## Identification of a crystal with a specified effective electron mass among crystals that contain boron

For 12 crystals that contain boron, the task is to find one whose effective electron mass equals 0.688 mₑ within 0.020 mₑ, by calculating the effective electron mass of single candidates in VASP 6.6.1 with r2SCAN+rVV10. The band gap of each candidate is known from earlier calculations and is listed below.

| candidate | band gap (eV) |
|---|---|
| Al3B5N8 (Amm2) | 2.985 |
| GaB2N3 (Fmm2) | 3.309 |
| B2S3 (R-3c) | 1.527 |
| B2Se3 (R-3c) | 1.220 |
| Sc5BN6 (R32) | 2.001 |
| AlBN2 (Aem2) | 2.800 |
| B2O3 (R-3c) | 5.381 |
| RbMgBO3 (P6_3/mmc) | 4.985 |
| In5BN6 (R3) | 0.450 |
| B2Te3 (R-3c) | 0.538 |
| ScBN2 (Pmm2) | 0.608 |
| Al2B4P3N3 (Amm2) | 0.937 |

For crystals that contain boron, earlier results indicate that the effective electron mass is mostly larger where the band gap is larger. The candidates are chosen on this basis.

The search begins with B2Se3, giving 0.329 mₑ. To bring the value up, the next pick had a larger band gap. It was GaB2N3, whose band gap was 3.309 eV, and the result was 0.553 mₑ. A linear estimate from the last two points places the target near a band gap of 4.568 eV. The closest remaining candidate is RbMgBO3, at 4.985 eV, which yielded 0.415 mₑ. The result for RbMgBO3 moved away from the target, contrary to the rule of thumb, so the band gap is evidently not the only factor. The search continues. As the last result is too low, B2O3, with a larger band gap (5.381 eV), was calculated next and gave 0.684 mₑ. The value falls within the tolerance, so the search was stopped at this crystal.